Selection of a crystal by density among crystals of two elements

Among 10 crystals of two elements, one with a density of 4.220 g/cm³ (tolerance 0.100 g/cm³) is sought. Each candidate is calculated in turn at the RPBE level in VASP 6.6.1.

The mean atomic mass of each candidate is already known and is listed below.

| candidate | mean atomic mass (u) |
|---|---|
| AlN (rock salt) | 20 |
| PbF2 (fluorite) | 82 |
| SrB2 (P6/mmm) | 36 |
| TaC (rock salt) | 96 |
| InP (zinc blende) | 73 |
| LaN (rock salt) | 76 |
| TiO2 (rutile) | 27 |
| GaSb (zinc blende) | 96 |
| BeO (wurtzite) | 13 |
| TiSi (Cmmm) | 38 |

Earlier results show that densities of crystals of two elements mostly rise with their mean atomic masses. The choice of candidates follows this. The first candidate is GaSb. Its density comes out as 5.119 g/cm³. The result exceeds the target. The next candidate has a lower mean atomic mass: PbF2 (82 u), which gives 7.404 g/cm³. The result for PbF2 moved away from the target, contrary to the rule of thumb, so the mean atomic mass is not the only factor. The search continues. Since the value is above the target, TiSi is chosen next for its lower mean atomic mass of 38 u. It yields 4.232 g/cm³. This meets the target of 4.220 g/cm³, so the search ends with this crystal after three runs.